Determination of the share of Hf replaced by Zr that yields a target lattice parameter a in Hf4Ni7Ge6 (Im-3m)

This section determines the share of Hf replaced by Zr at which the lattice parameter a of Hf4Ni7Ge6 (Im-3m) equals 7.9450 Å to within 0.0020 Å, using PBE calculations in Quantum ESPRESSO. The available runs are restricted to 0, 25, 50, 75 and 100 %, and no intermediate settings can be computed.

A first calculation at 75 % gives 7.9417 Å. This is too low, and a single run does not show in which direction to move. A second run is therefore made at 50 %, giving 7.9357 Å. Linear estimation from the last two results places the target near 89 %. The closest setting available is 100 %, where the value is 7.9504 Å. Neither 75 % nor 100 % gives a result within the tolerance, although they are neighbouring settings and the target, 7.9450 Å, lies between their results. The closest result is 7.9417 Å, for 75 %. A linear estimate places the target at about 84 %.